We have 9 crystals with the cubic perovskite structure and want the one whose maximum zone-centre phonon frequency without LO shift is 310.20 cm⁻¹, within 20.00 cm⁻¹. Each candidate gets its own MACE-MPA-0 calculation in MACE, one after another. Earlier calculations provide the bulk modulus for all of the candidates, collected in this table:

```
candidate  bulk modulus (GPa)
YBO3                   235.31
BaHfS3                  69.40
NbPbO3                 175.68
KNbO3                  159.12
LaAlO3                 200.42
CsGaCl3                 31.86
SrHfO3                 163.80
YGaO3                  188.77
YAlO3                  191.16
```

For crystals with the cubic perovskite structure, earlier results show that the bulk modulus and the maximum zone-centre phonon frequency without LO shift mostly rise together, with a higher bulk modulus going along with a higher maximum zone-centre phonon frequency without LO shift, and that guides the search.

First up is CsGaCl3, which gives 155.40 cm⁻¹. The value is too low. The next choice is therefore BaHfS3, which has a higher bulk modulus of 69.40 GPa, and its result is 299.11 cm⁻¹. BaHfS3 comes out at 299.11 cm⁻¹, which meets the target, and the search ends after two runs.